### Which of the crystals of space group Imm2 comes closest to a target formation energy

To find a crystal among 15 crystals of space group Imm2 with a formation energy of -0.317 eV/atom (within 0.070 eV/atom), I calculated candidates one at a time using r2SCAN in GPAW. For each candidate, the volume per atom is available from earlier calculations:

| candidate | volume per atom (Å³) |
|---|---|
| YScAlN3 | 11.59 |
| Nb2CN | 11.14 |
| Si2Sn | 24.58 |
| AlGa2Sb2As | 26.80 |
| ScAlInN3 | 10.85 |
| Si2SnPbO8 | 10.40 |
| TiV2W3N6 | 9.53 |
| In2B3As5 | 18.68 |
| GaIn2Sb3 | 32.72 |
| GaIn2As3 | 26.43 |
| ZrSi2Ge2C | 19.40 |
| TaNbCS | 13.42 |
| Al2GaSb3 | 29.16 |
| Ti2Mo2CN | 12.63 |
| Hf2Ti3C2N3 | 10.76 |

Among crystals of space group Imm2, a larger volume per atom mostly goes with a higher formation energy, at least in earlier results. That is a useful guide here.

The first candidate is Hf2Ti3C2N3, and its formation energy comes out as -1.570 eV/atom. Too low. Moving to a larger volume per atom, the next candidate is GaIn2As3 at 26.43 Å³, giving -0.410 eV/atom. Based on a straight line through the previous two results, a volume per atom of about 27.69 Å³ should do it. That makes AlGa2Sb2As (26.80 Å³) the best choice left, and it gives -0.320 eV/atom. This crystal matches -0.317 eV/atom within tolerance, which ends the search.